Target density of states near the Fermi level: a search among films that contain silicon

Which of these 13 films that contain silicon has a density of states near the Fermi level of 0.677 states/eV per atom, to within 0.010 states/eV per atom? We find out by calculating candidates one after another with optB88-vdW in SIESTA. We already have the mean nearest-neighbour distance of every candidate from earlier calculations. The table sums it up.

| candidate | crystal structure | film | mean nearest-neighbour distance (Å) |
|---|---|---|---|
| Ni2PdRuSi4(010) | – | 12 Å, Ru at the surface | 2.33 |
| Si3C(11-20) | P3m1 | 10.1 Å | 2.02 |
| Co3W2Si4(111) | – | 9 Å, W at the surface | 2.33 |
| Ni2PdPtSi4(010) | – | 12 Å, Pt at the surface | 2.35 |
| V2Co3Si4(111) | – | 9 Å, V at the surface | 2.31 |
| NiPdSi2(010) | – | 12 Å, Pd at the surface | 2.36 |
| Ni2SiGe(010) | Pmn2_1 | 10.7 Å | 2.35 |
| TiMoSi2(010) | P2_1/m | 9.9 Å | 2.48 |
| TiCuSi(001) | – | 9 Å, Si at the surface | 2.56 |
| Fe2Co3Si4(111) | – | 9 Å, Fe at the surface | 2.29 |
| CoSi2(111) | – | 9 Å, Si at the surface | 2.32 |
| Ni2PdIrSi4(010) | – | 12 Å, Ir at the surface | 2.33 |
| NiSi(100) | Pnma | 10.3 Å | 2.30 |

Earlier results for films that contain silicon show that a larger mean nearest-neighbour distance mostly goes with a higher density of states near the Fermi level. We use that to guide the choice.

For the first candidate, CoSi2(111), the density of states near the Fermi level is 0.532 states/eV per atom.

Too low. Next is TiMoSi2(010), whose mean nearest-neighbour distance is larger at 2.48 Å, and it gives 0.679 states/eV per atom.

The search is done, since this crystal is the match. Total: two runs.